**Which of the crystals of space group P6_3/m has the wanted band gap**

Among 9 crystals of space group P6_3/m, which one reaches a band gap of 2.6 eV, to within 0.2 eV? Candidates are calculated one by one with r2SCAN in GPAW. For all candidates the mean atomic mass is known in advance:

```json
[
  {"candidate": "Sn3N4", "mean atomic mass (u)": 58.9},
  {"candidate": "Sn3Sb4", "mean atomic mass (u)": 120.5},
  {"candidate": "Sn3As4", "mean atomic mass (u)": 93.7},
  {"candidate": "BiCl3", "mean atomic mass (u)": 78.8},
  {"candidate": "Nb3Te4", "mean atomic mass (u)": 112.7},
  {"candidate": "Si3N4", "mean atomic mass (u)": 20.0},
  {"candidate": "BiBr3", "mean atomic mass (u)": 112.2},
  {"candidate": "Sn3P4", "mean atomic mass (u)": 68.6},
  {"candidate": "SiAs2O7", "mean atomic mass (u)": 29.0}
]
```

Among crystals of space group P6_3/m, the mean atomic mass and the band gap have mostly moved in opposite directions in earlier results: where the mean atomic mass is higher, the band gap is usually smaller. The search uses this as a guide. Sn3N4 is calculated first and gives 0.6 eV. Below target. The next choice is Si3N4, with a lower mean atomic mass of 20.0 u, giving 5.0 eV. Above target. The next choice is SiAs2O7, with a higher mean atomic mass of 29.0 u, giving 4.2 eV. Summary after three runs: the search found no crystal. With 2.6 eV as the target, the search rule and the results in hand place the wanted mean atomic mass between 29.0 u and 58.9 u, and no remaining candidate has a value there. The closest result was 4.2 eV, for SiAs2O7.